### Searching crystals that contain titanium for a target Young's modulus

Which of 10 crystals that contain titanium has a Young's modulus of 416.36 GPa, within 9.00 GPa? The Young's modulus is calculated with PET-OMat-S in UPET 0.3.1, one candidate at a time. Earlier calculations give the mean nearest-neighbour distance of each candidate:

```
candidate      structure  mean nearest-neighbour distance (Å)
Ti2NbVCr2N6         P3m1                               2.0857
TiRuPb2O6         P4/mmm                               2.1366
TiV2WO8               P2                               1.9219
Ti2CoNiSi2        P2_1/m                               2.3909
TiAl2Co2          I4/mmm                               2.5351
Hf2TiCN2            Imm2                               2.2177
TiB2              P6/mmm                               1.9615
TiTaNbN3           P-62c                               2.0975
BaTiAl4Au4          P4mm                               2.6821
Hf4TiSi2GeO16      P-4m2                               1.7811
```

Guide: for crystals that contain titanium, earlier results show a lower Young's modulus mostly where the mean nearest-neighbour distance is larger.

The first candidate is BaTiAl4Au4, with a Young's modulus of 20.39 GPa. Below the target, so a smaller mean nearest-neighbour distance is needed: TiB2, at 1.9615 Å, gives 556.37 GPa. A straight line through the last two results puts the target at a mean nearest-neighbour distance of about 2.1497 Å. Nearest among those left is TiRuPb2O6 (2.1366 Å), which gives 183.76 GPa. Linear estimate from the last two results: mean nearest-neighbour distance about 2.0273 Å. Closest remaining: Ti2NbVCr2N6 at 2.0857 Å, result 316.41 GPa. The search closes without a find. Between 1.9615 Å and 2.0857 Å, where the results and the guiding rule put the mean nearest-neighbour distance of the wanted crystal, there is no untried candidate. Of all results, the one for Ti2NbVCr2N6 came closest, at 316.41 GPa.